Runs with PW91 in ABINIT 10.8.3 are used to find the strain along [001] under uniaxial stress at which CuSnO2 (P4mm) has a Fermi velocity of 3.442 ×10⁵ m/s, to within 0.006 ×10⁵ m/s. The structures used had previously been relaxed with PBE+D3(BJ). Calculations are available only at the following settings: 0, +1.5, +3 and +4.5 %.

A first calculation at 0 % gives 3.312 ×10⁵ m/s.

The search proceeds to +3 % and obtains 3.373 ×10⁵ m/s. This follows from the first run, made at the edge of the range, having returned too low a value, which left only one side to explore.

That moved towards the target without reaching it, so the search goes further, to +4.5 %, which gives 3.438 ×10⁵ m/s.

That is close enough to 3.442 ×10⁵ m/s, and no further runs are made. In total three runs were needed.